Finding a crystal with the wanted volume per atom among crystals of three elements

The goal is a volume per atom of 12.796 Å³, within 0.800 Å³, among 11 crystals of three elements. We calculate candidates one by one with MS2 in VASP.

The known mean atomic mass of every candidate appears in the following table.

| candidate | structure | mean atomic mass (u) |
|---|---|---|
| KNbO3 | Amm2 | 36.00 |
| CuBiH4 | R-3m | 46.09 |
| Cd3Hg2Se5 | I-4m2 | 113.33 |
| HgPbTe2 | P4/mmm | 165.75 |
| Ge2TeS | P4/mmm | 76.23 |
| Ta2AlRu3 | P4/mmm | 115.35 |
| SiGe3O8 | Immm | 31.16 |
| Hf2TiC3 | P-3m1 | 73.48 |
| Zr4C3N | Pm-3m | 51.87 |
| Ta2Nb3N5 | R-3m | 71.07 |
| NbCrN2 | P-6m2 | 43.23 |

Among crystals of three elements, a higher mean atomic mass mostly goes with a larger volume per atom, according to earlier results. This guides which candidate we try. The first candidate is CuBiH4, and its volume per atom comes out as 10.050 Å³. Too low, so we pick Zr4C3N, with a higher mean atomic mass of 51.87 u, and get 12.701 Å³. This is the crystal we look for, and no further candidates are needed.